# Searching crystals that contain silicon for a chosen mean nearest-neighbour distance

Among 14 crystals that contain silicon, we look for one with a mean nearest-neighbour distance of 2.4006 Å, within 0.0200 Å. We calculate candidates one by one with PBE in VASP 6.6.1. The mean atomic mass is known for all candidates. The table collects it.

<table>
<tr><th>candidate</th><th>mean atomic mass (u)</th></tr>
<tr><td>SiGe4SnN8 (R3m)</td><td>39</td></tr>
<tr><td>Hf2SiGeO8 (Pmmm)</td><td>49</td></tr>
<tr><td>SiGeSn4As8 (Pm)</td><td>84</td></tr>
<tr><td>SiGe7 (Amm2)</td><td>67</td></tr>
<tr><td>ZrSiO4 (Pmmm)</td><td>31</td></tr>
<tr><td>SnGeSiC (Pmm2)</td><td>58</td></tr>
<tr><td>Si5Ge2SnC4 (Pmm2)</td><td>38</td></tr>
<tr><td>CoPtRu2Si8 (R-3m)</td><td>57</td></tr>
<tr><td>Ni3IrSi8 (Cmmm)</td><td>49</td></tr>
<tr><td>TiSiSn2O8 (C2/m)</td><td>37</td></tr>
<tr><td>MnAlCoSi (F-43m)</td><td>42</td></tr>
<tr><td>HfNi2Si2 (I4/mmm)</td><td>70</td></tr>
<tr><td>Co2SiO4 (spinel)</td><td>30</td></tr>
<tr><td>Pd4Si3Ge (Pm)</td><td>73</td></tr>
</table>

Earlier results on crystals that contain silicon point to a trend: where the mean atomic mass is higher, the mean nearest-neighbour distance is mostly larger. This trend guides the choice.

Our first choice, SnGeSiC, yields 2.1277 Å. The value is too low. Next comes Pd4Si3Ge, whose mean atomic mass of 73 u is higher, and it gives 2.4674 Å. A straight line through the last two results puts the target at a mean atomic mass of about 70 u. Of the candidates left, HfNi2Si2 comes nearest (70 u), and it gives 2.3910 Å. The result lies within the tolerance of the target, which makes this the crystal we seek.